# Which strain along [1-100] under uniaxial stress gives the target mean nearest-neighbour distance for MgZn5O6 (P3m1)

I searched for the strain along [1-100] under uniaxial stress that gave MgZn5O6 (P3m1) a mean nearest-neighbour distance of 1.9658 Å within 0.0004 Å, calculating each setting with PBEsol in Quantum ESPRESSO 7.5. Only the settings -2, -1, 0, +1 and +2 % were available for runs, so I could not check anything in between.

I started at +1 %, which gave 1.9722 Å.

The result so far was too high, and stretching a crystal usually moves its atoms apart. That pointed to 0 % as the next setting, which gave 1.9704 Å.

A straight line through the last two runs reached the target at about −2.6 %. The nearest available setting was −2 %, which gave 1.9660 Å.

Since that was close enough to 1.9658 Å, no further runs were needed.